The aim is to find the biaxial strain in the (0001) plane that brings the volume per atom of Fe2SiGe (P-6m2) to 13.74 Å³, to within 0.03 Å³. Each run is a calculation with MACE-MPA-0 in MACE. Calculations are available only at 0, +1, +2 and +3 %.

The calculation at 0 %, the first in the series, gives 13.52 Å³. So far the value is too low. It is known that stretching a crystal usually gives it more volume, and this points to +1 % as the next setting. The calculation there gives 13.72 Å³. Since the value is now within the tolerance, no further runs are needed. The search took two runs in all.